The question here is which of 10 films that contain cadmium reaches an electron affinity of 4.454 eV, give or take 0.040 eV. We calculated the electron affinity one candidate at a time, using WC in Quantum ESPRESSO. The structures we used were relaxed beforehand with a different method, r2SCAN. The table below lists the band gap of each candidate, taken from earlier calculations.

| candidate | crystal structure | film | band gap (eV) |
|---|---|---|---|
| ZnCdTe2(11-20) | P3m1 | 8.8 Å | 1.7 |
| CdGeP2(110) | I-42d | 8.1 Å | 0.9 |
| Cd2HgTe2S(010) | Imm2 | 4.5 Å | 1.4 |
| CdCN2(10-10) | R-3m | 6.1 Å | 0.6 |
| ZnCdHgTe3(11-20) | P3m1 | 9.0 Å | 1.2 |
| CdSnP2(110) | I-42d | 8.3 Å | 0.9 |
| CdS(10-10) | NiAs type | 13.2 Å | 0.5 |
| CdPb2S3(100) | Immm | 8.0 Å | 1.3 |
| Cd2HgS3(11-20) | P3m1 | 8.3 Å | 1.2 |
| MgCdS2(11-20) | P3m1 | 8.2 Å | 2.4 |

For films that contain cadmium, a larger band gap usually goes along with a smaller electron affinity, based on earlier results. This helped us choose the next candidate.

We started with ZnCdTe2(11-20), which gives 3.638 eV.

Since this is too low, the next candidate should have a smaller band gap. We chose CdGeP2(110) (0.9 eV) and got 4.440 eV.

That is close enough, so this is the one.